The task is to find, among 14 crystals that contain chlorine, a crystal with a band gap of 3.493 eV, to within 0.200 eV. Each candidate is calculated separately with MS2 in GPAW. These results rest on structures relaxed with PBE, which is another method than the one used here.

We start from what is known. The following table lists the mean atomic mass of each candidate.

\begin{tabular}{lrr}
\hline
candidate & structure & mean atomic mass (u) \\
\hline
Na2SbH2Cl & Pm & 34.2 \\
GaCuAsCl & I2\_12\_12\_1 & 60.9 \\
ScAlBr5Cl & P1 & 63.4 \\
K2SnCl6 & Fm-3m & 45.5 \\
Y2Ni3PCl & R3m & 60.0 \\
KCl & CsCl type & 37.3 \\
ScAlBr4Cl2 & P-1 & 57.8 \\
SrMgCl4 & R-3m & 42.3 \\
NaLiBrCl & R3m & 36.3 \\
KCl & rock salt & 37.3 \\
ScAlBr2Cl4 & P-1 & 46.7 \\
Y2Ni3SbCl & R3m & 73.0 \\
Na3ICl2 & P-3m1 & 44.5 \\
LaCuNCl & R3m & 63.0 \\
\hline
\end{tabular}

In earlier results for crystals that contain chlorine, crystals with a higher mean atomic mass mostly show a smaller band gap. The choice of candidate follows this trend.

1. We begin with SrMgCl4. Its band gap comes out as 4.460 eV.
2. Too high. To bring the value down, we move to a higher mean atomic mass. The next candidate is ScAlBr2Cl4 with 46.7 u, and it gives 2.561 eV.
3. Drawing a straight line through the last two results, we expect the target near a mean atomic mass of 44.5 u. The closest remaining candidate is Na3ICl2 at 44.5 u, and it gives 3.590 eV.

The result lies within the tolerance, so we have found the crystal we wanted after three runs.